We want the pressure at which TiC (rock salt) has a density of 5.006 g/cm³, to within 0.010 g/cm³, and we find it with revTPSS calculations in VASP. The choice is limited to the settings that can actually be calculated, namely 0, 3, 6 and 9 GPa.

We start at 0 GPa and get 4.926 g/cm³. With the current value too low, we can use a simple physical fact. Pressure raises the density. Following this, the search moves to 6 GPa and obtains 5.036 g/cm³. On a straight line through the last two points, the target sits at about 4.4 GPa. The closest setting available is 3 GPa, with a result of 4.982 g/cm³. Neither 3 GPa nor 6 GPa works. These neighbouring settings give results on either side of the target of 5.006 g/cm³, but both fall outside the tolerance. The best we can do is 3 GPa, which gives 4.982 g/cm³, while a straight line between the two results crosses the target at about 4.3 GPa.